A target elastic constant C44 among crystals that contain oxygen

Here's a search through 14 crystals that contain oxygen for an elastic constant C44 of 21 GPa (tolerance 2 GPa). Each elastic constant C44 is a SevenNet-0 calculation in SevenNet 0.13.0, done one candidate at a time. Here is the formation energy for each candidate, taken from earlier calculations:

\begin{tabular}{lrr}
\hline
candidate & structure & formation energy (eV/atom) \\
\hline
AlCuO2 & P3m1 & -1.66 \\
LuCuO3 & cubic perovskite & -1.72 \\
Y2Si3P4O3 & P-42\_1m & -1.49 \\
CaAl2SnO6 & R-3 & -2.63 \\
LaCe2O3 & P-3m1 & -2.90 \\
Na4TaO4 & I4/m & -1.82 \\
Mg6HgO7 & I4/mmm & -2.28 \\
ScInO3 & P3m1 & -2.47 \\
LiAgO & P-42m & -0.87 \\
BaCaHf2O6 & Fm-3m & -3.35 \\
Sr4Hf3O10 & I4/mmm & -3.33 \\
Zn2AlIn3O8 & R-3m & -1.77 \\
Ca2IrSnO6 & P4/mmm & -1.77 \\
Ta3RuO8 & R-3 & -2.24 \\
\hline
\end{tabular}

The earlier results for crystals that contain oxygen point to a trend: a higher formation energy mostly goes along with a lower elastic constant C44. That's what guides the choice here.

The first candidate is LaCe2O3, and its elastic constant C44 comes out at 64 GPa.

That's above the target. Next is AlCuO2, whose formation energy is higher at -1.66 eV/atom, and it gives 13 GPa.

A straight-line fit to the last two points suggests a formation energy of about -1.85 eV/atom. That makes Na4TaO4 (-1.82 eV/atom) the best remaining pick, and it comes out at 22 GPa.

It's within the tolerance, so this is the one. Total: three runs.